Goal: the biaxial strain in the (001) plane where Th2BrN2Cl (P2_1/m)'s band gap comes to 2.969 eV, within 0.020 eV. Calculations are done with r2SCAN in the unnamed plane-wave code. The available settings are -3, -1.5, 0, +1.5 and +3 %, and no others.

Start at 0 %. The result is 2.906 eV. This is too low. One run does not show which way to go. So a second run is made at -3 %. It gives 2.723 eV.

A linear estimate from the last two runs gives about +1.0 %. The closest setting we can use is +1.5 %. The result is 2.977 eV. The result is close enough to 2.969 eV. The search ends after three runs.